Calculations with MACE-MPA-0, run in MACE, are used to find the strain along [010] under uniaxial stress at which Cu2Ag10Sn3Sb (Pm) has a uniaxial stress of 0.42 GPa to within 0.08 GPa. The available settings are limited to -1.6, -0.8, +0.8 and +1.6 %.

Starting at −1.6 % gives −0.84 GPa.

With the result too low and given that more stretching needs more tensile stress, the search moves to +0.8 %: 0.39 GPa. The result is close enough to the target, and no further runs are needed.